The target was a mean nearest-neighbour distance of 1.960 Å for GaN (zinc blende), within 0.001 Å, reached by varying the biaxial strain in the (001) plane. The calculations used r2SCAN in the unnamed code. Runs were possible only at 0, +1, +2 and +3 %.

At 0 %, the first run gave 1.948 Å. The last value came out too low. As stretching a crystal usually moves its atoms apart, the appropriate side was clear, and +2 % produced 1.960 Å. This was within the tolerance, and the search for 1.960 Å ended after two runs.